**A crystal with a target Young's modulus from a set of crystals of space group P3m1 that contain carbon**

Which of 8 crystals of space group P3m1 that contain carbon has a Young's modulus of 85.97 GPa within 8.00 GPa is determined by PBEsol calculations in the unnamed plane-wave code, one candidate at a time. Each candidate's formation energy, as obtained in earlier calculations, is given in the table.

| candidate | formation energy (eV/atom) |
|---|---|
| HfTa3Al2C2 | -0.63 |
| TiTa3Al2C2 | -0.65 |
| Ta2VCN2 | -0.95 |
| TiNb2SiC4 | 0.01 |
| ZrTa3Al2C2 | -0.62 |
| TiNb2GeC4 | 0.14 |
| Ge2Sn3C | 0.49 |
| NbAlCO | -0.88 |

The choice is guided by earlier results for crystals of space group P3m1 that contain carbon: where the formation energy is higher, the Young's modulus is mostly lower.

First, Ta2VCN2 is calculated: 532.02 GPa.

The result is too high. Next is Ge2Sn3C, whose formation energy is higher (0.49 eV/atom), giving 84.83 GPa.

This lies within tolerance, so this crystal is the one sought.